### Worked exercise: finding the biaxial strain in the (0001) plane that gives CoNiO2 (R-3m) a chosen volume per atom

Problem: at which biaxial strain in the (0001) plane does the volume per atom of CoNiO2 (R-3m) reach 8.950 Å³, within 0.020 Å³? We answer this with calculations using PBE in VASP. The allowed settings are -3.6, -2.4, -1.2 and 0 %, and no others.

Step 1: run at 0 %. The value is 9.268 Å³. We have a value that is too high. It is known that stretching a crystal usually gives it more volume. That points the search toward -1.2 %. With -1.2 % we obtain 9.168 Å³.

A linear estimate from the last two runs gives about -3.8 %. The nearest setting we can use is -3.6 %. There the value is 8.955 Å³. This is within the tolerance. The search ends here.